### Reaching a chosen density in InGaZnO4 (R3m) by adjusting the biaxial strain in the (10-10) plane

We determine the biaxial strain in the (10-10) plane at which the density of InGaZnO4 (R3m) reaches 6.410 g/cm³ within 0.006 g/cm³, using PBEsol calculations in Quantum ESPRESSO. We considered exclusively the values -1, -0.5, 0, +0.5 and +1 %.

A first calculation at +0.5 % returns 6.362 g/cm³. Because stretching a crystal usually lowers its density, a result that is too low points to -0.5 % as the next setting. This run gives 6.421 g/cm³. The results at -0.5 % and +0.5 % bracket the target. At 0 %, between them, the value is 6.391 g/cm³. For the target of 6.410 g/cm³, the two neighbouring settings -0.5 % and 0 % give results on either side, both outside the tolerance. Closest among them is -0.5 %, with 6.421 g/cm³. Drawing a straight line between the two results gives about -0.32 %.

Below, the runs appear in the order in which they were made.

```json
[
  {"strain (%)": 0.5, "density (g/cm³)": 6.362},
  {"strain (%)": -0.5, "density (g/cm³)": 6.421},
  {"strain (%)": 0, "density (g/cm³)": 6.391}
]
```